Goal: find the biaxial strain in the (001) plane at which the mean nearest-neighbour distance of Si3Ge4Sn (P-43m) equals 2.422 Å to within 0.002 Å. Method: PBEsol calculations in VASP 6.6.1. The available settings are -2, -1, 0, +1 and +2 %. Values between them cannot be run.

The first run, at 0 %, gives 2.440 Å. The next run uses -1 % and gives 2.431 Å. This choice follows from two facts: the value so far is too high, and stretching a crystal usually moves its atoms apart. The linear estimate from the last two runs is about -2.0 %. At -2 %, the nearest available setting, the result is 2.421 Å. The result meets the target of 2.422 Å within the tolerance. The search stops here.

For reference, the runs described so far are given below in the order of calculation.

\begin{tabular}{lr}
\hline
strain (\%) & mean nearest-neighbour distance (Å) \\
\hline
0 & 2.440 \\
-1 & 2.431 \\
-2 & 2.421 \\
\hline
\end{tabular}